## Searching among crystals with the antifluorite structure for a crystal with a chosen elastic constant C11

The aim is to find which of 8 crystals with the antifluorite structure has an elastic constant C11 of 149.0 GPa, within 3.0 GPa, calculating one candidate at a time with PBEsol in the unnamed plane-wave code. From earlier calculations, mean nearest-neighbour distance is already known for each candidate:

| candidate | mean nearest-neighbour distance (Å) |
|---|---|
| Cd2Si | 2.7550 |
| In2Ir | 2.7378 |
| Ga2Pt | 2.5625 |
| Ca2Ge | 3.0806 |
| In2Pd | 2.7521 |
| Cd2Ge | 2.8045 |
| Zn2Si | 2.5181 |
| Co2P | 2.2063 |

For crystals with the antifluorite structure, earlier results indicate that elastic constant C11 mostly falls where mean nearest-neighbour distance is larger. The search uses this to pick candidates.

The first candidate is Cd2Si, with an elastic constant C11 of 84.5 GPa. The value lies below the target. A candidate with a smaller mean nearest-neighbour distance is needed. Ga2Pt, at 2.5625 Å, gives 150.3 GPa. Here the result is within the tolerance around the target 149.0 GPa, so this is the crystal sought.